## Locating a target minimum direct gap among crystals of space group Pmm2

To identify which of 10 crystals of space group Pmm2 reaches a minimum direct gap of 1.640 eV, within 0.060 eV, the candidates are calculated in turn with PBEsol in Quantum ESPRESSO. For each candidate, the formation energy from earlier calculations is shown in the table.

| candidate | formation energy (eV/atom) |
|---|---|
| Be2Cd4Te5Se | -0.346 |
| NbPb2BiO6 | -1.652 |
| AlGa5As3P3 | -0.369 |
| MgZnTeSe | -0.735 |
| LiZr2BiO6 | -2.606 |
| KLiAgI3 | -1.098 |
| Ta2O5 | -2.861 |
| Sc2AlInN4 | -1.240 |
| MgCdTeSe | -0.722 |
| BaSrZrTiO6 | -3.305 |

The choice is guided by earlier results for crystals of space group Pmm2, in which those with a higher formation energy mostly have a smaller minimum direct gap.

1. A minimum direct gap of 1.243 eV is obtained for the first candidate, AlGa5As3P3.
2. Too low a value is obtained, so the search moves to a lower formation energy. For MgZnTeSe, with -0.735 eV/atom, the result is 1.199 eV.
3. The value obtained for MgZnTeSe does not follow the expected tendency and moves away from the target. The formation energy alone is thus not decisive, and the search proceeds. As the value is too low, Sc2AlInN4 is calculated next, its formation energy being lower at -1.240 eV/atom. The result is 1.465 eV.
4. From a linear estimate through the last two results, the target corresponds to a formation energy of about -1.572 eV/atom. The closest remaining candidate is NbPb2BiO6, with -1.652 eV/atom, which yields 1.616 eV.

This crystal is therefore the one sought, and the search is ended.